Calculations with VASP at the PBEsol level were used to find the biaxial strain in the (100) plane for which the mean nearest-neighbour distance of CdPb3Te4 (Imma) lies within 0.003 Å of 3.003 Å. I could run the calculations only at the following settings: -2.4, -1.6, -0.8 and 0 %.

I began at -1.6 %, which gave 3.024 Å.

It is known that stretching a crystal usually moves its atoms apart. Because the current value was too high, this pointed to -2.4 % as the next setting, and the run there gave 3.002 Å.

This falls within the tolerance, and the search was complete.

Between the runs, the value of 3.003 Å would be met exactly at roughly -2.364 %.